For Sn3SeO6 (P-1), the question is which biaxial strain in the (001) plane yields a volume per atom of 16.635 Å³, within 0.020 Å³. The answer is sought through rev-vdW-DF2 calculations performed with VASP 6.6.1. Calculations are available only at the following settings: -1.6, -0.8, 0, +0.8 and +1.6 %.

The search begins at -0.8 %, which gives 16.303 Å³.

At this stage the result is too low. It is known that stretching a crystal usually gives it more volume. The search therefore moves to +0.8 %, where the value is 16.544 Å³.

On a linear estimate from the last two runs, about +1.40 % is required. The run at +1.6 %, closest to this, gives 16.642 Å³.

The search is complete after three runs: +1.6 % gives 16.642 Å³, meeting the target.